Sought is a crystal among 11 crystals that contain aluminium whose density lies within 0.20 g/cm³ of 11.58 g/cm³. Calculations use LDA in the unnamed code, one candidate after another. Already available for every candidate is its mean atomic mass:

| candidate | mean atomic mass (u) |
|---|---|
| ScAlO3 (R-3c) | 24 |
| Al2In4PN5 (P3m1) | 51 |
| GaAlSb2 (P-4m2) | 85 |
| AlAu (Cmmm) | 112 |
| TiNbAl4 (Amm2) | 41 |
| AlIn3P4 (P-43m) | 62 |
| Al2Ir (P4/mmm) | 82 |
| MgAl2O4 (spinel) | 20 |
| AlB5As6 (P-6m2) | 44 |
| Al2GaP3 (P3m1) | 36 |
| AlFe2BiO6 (R3) | 44 |

Earlier results for crystals that contain aluminium show that those with a higher mean atomic mass mostly have a higher density. This guides the choice of the next candidate. Starting with Al2In4PN5, the result is 5.72 g/cm³. Too low. Next is AlAu, chosen for its higher mean atomic mass of 112 u, and it gives 11.52 g/cm³. This is the crystal that was looked for, so the search ends here.